Question: at which biaxial strain in the (001) plane does the strain normal to the plane of Cd2SeSO8 (Amm2) reach 1.8 %, within 0.2 %? Calculations with PBE in VASP 6.6.1 are used to find out. The available settings are -1.6, -0.8, +0.8 and +1.6 %, and no others can be run.

Starting at +1.6 %, the calculation gives -1.5 %. So far the value is too low. Known from physics: a crystal that is stretched in a plane usually gets thinner across it. Next run uses -0.8 % and gives 0.8 %.

Drawing a straight line through the two latest results points to roughly -1.84 %. At -1.6 %, the nearest setting, the value is 1.7 %. Close enough to 1.8 %. Stopped after three runs.